The target was a mean nearest-neighbour distance of 2.40 Å, within 0.02 Å. The candidates were 11 crystals that contain chlorine. I calculated one at a time, with PBEsol in GPAW. For guidance I used the mean atomic mass, which is known for all of them:

\begin{tabular}{lrr}
\hline
candidate & structure & mean atomic mass (u) \\
\hline
CsAgCl2 & Cmcm & 77.92 \\
CsAgCl2 & P4/mmm & 77.92 \\
CsAlBr2Cl2 & R3m & 65.10 \\
CsCu2Cl3 & Cmcm & 61.06 \\
Ba2MgI2Cl4 & I4/mmm & 77.17 \\
Cs2GeCl6 & Fm-3m & 61.24 \\
Li6MgCl8 & Fm-3m & 23.30 \\
Cs2Pb2BrCl5 & Cmmm & 93.74 \\
LiAgCl2 & R3m & 46.43 \\
Ca2FeCl2O2 & I4/mmm & 34.13 \\
K4NaCl5 & I4/m & 35.66 \\
\hline
\end{tabular}

Among crystals that contain chlorine, a higher mean atomic mass mostly goes with a larger mean nearest-neighbour distance. That guides the choice here. First up was Cs2GeCl6. The result was 2.60 Å. The result was above the target. So I went to a lower mean atomic mass and chose LiAgCl2 (46.43 u). That gave 2.41 Å. LiAgCl2 comes out at 2.41 Å, which meets the target. That took two runs.